This part of the report searches for the share of S replaced by Se that gives LiAlS2 (R3m) a lattice parameter c of 20.34 Å, within 0.04 Å, based on calculations with PBE in GPAW. Only the settings 0, 25, 75 and 100 % were available for the runs.

A first run was made at 100 % and gave 20.45 Å.
Run one used an end setting and came out too high. That leaves settings on one side only. Next is 75 %, which gives 20.25 Å.
Neither 75 % nor 100 % meets the tolerance, although the target of 20.34 Å lies between their results and the two settings are neighbours. The closest result is 20.25 Å, from 75 %. Drawing a straight line between both results gives about 86 % for the target.